## Hunting through crystals of space group P1 for a target effective hole mass

Among 11 crystals of space group P1, I looked for an effective hole mass of 0.589 mₑ to within 0.100 mₑ, calculating one candidate at a time with PBE in the unnamed code.

The table below lists the band gap for every candidate, taken from earlier calculations.

| candidate | band gap (eV) |
|---|---|
| Mg2ZnCdTe4 | 1.34 |
| Mg2Zn2Si4P5N3 | 1.10 |
| Y2AlGa2InN6 | 2.11 |
| Al4Ga4Si3GeO20 | 3.53 |
| Al5InSbAs3P2 | 1.15 |
| SiGe2SnO8 | 2.97 |
| Y2TaNbO8 | 2.91 |
| Ga2TeS2 | 1.05 |
| Al3GaIn2N6 | 1.87 |
| Al5Ga4In3As12 | 0.56 |
| Si14Ge4SnC | 0.36 |

For crystals of space group P1, earlier results show a clear tendency: a larger band gap mostly comes with a larger effective hole mass. I let this guide the choice. I began with Y2AlGa2InN6 and got 1.543 mₑ. That is too high, so next comes a crystal with a smaller band gap: Mg2ZnCdTe4, with 1.34 eV. It gives 0.321 mₑ. That is too low, so next comes a crystal with a larger band gap: Al3GaIn2N6, with 1.87 eV. It gives 0.521 mₑ. That meets the target of 0.589 mₑ, so this crystal is the one.